Candidates are drawn from 10 films with (11-20) faces, and for each in turn the electron affinity is calculated with PBEsol+D3 in GPAW 26.7.0. The aim is a value of 3.774 eV, within 0.020 eV. All structures used here had first been relaxed with PBEsol. Values of the band gap from earlier calculations are given for each candidate in the table below.

| candidate | crystal structure | film | band gap (eV) |
|---|---|---|---|
| Ga2InP3(11-20) | P3m1 | 7.9 Å | 1.2 |
| Al2PN(11-20) | P3m1 | 6.9 Å | 1.5 |
| Ga3AsP2(11-20) | P3m1 | 3.9 Å | 1.7 |
| SnGeSiC(11-20) | P3m1 | 7.4 Å | 0.3 |
| MgZnNF(11-20) | P-6m2 | 3.5 Å | 2.4 |
| Cd2HgTe2Se(11-20) | P3m1 | 9.0 Å | 1.1 |
| In2SbAs(11-20) | R3m | 6.7 Å | 0.2 |
| AlGaPN(11-20) | P3m1 | 7.0 Å | 1.1 |
| Zn2Cd2TeS3(11-20) | P3m1 | 10.1 Å | 1.2 |
| Bi2TeSe(11-20) | R-3m | 4.7 Å | 0.2 |

In earlier results for films with (11-20) faces, those with a larger band gap have mostly shown a smaller electron affinity. The search makes use of this.

Al2PN(11-20) is taken first. Its electron affinity is 3.825 eV. With the result above the target, Ga3AsP2(11-20) follows, having a band gap of 1.7 eV, which is larger. Its result is 3.774 eV. With the target of 3.774 eV met within the tolerance, the search ends here, after two runs, with this crystal.